I want the strain along [110] under uniaxial stress at which KI (rock salt) has a mean nearest-neighbour distance of 3.501 Å, to within 0.001 Å. To find it, I run PBEsol calculations in VASP. I can only carry out calculations at -1.5, -1, -0.5 and 0 % and at no other setting.

Starting at 0 %, I get 3.507 Å. -0.5 % is the next setting I try, because the value is too high and stretching a crystal usually moves its atoms apart. It yields 3.504 Å. A linear estimate from the last two runs puts the target at about -1.00 %. I use the nearest setting, -1 %, and obtain 3.501 Å. This satisfies the tolerance, so no further run is needed.

Here is the full list of runs, kept in the order I ran them.

| strain (%) | mean nearest-neighbour distance (Å) |
|---|---|
| 0 | 3.507 |
| -0.5 | 3.504 |
| -1 | 3.501 |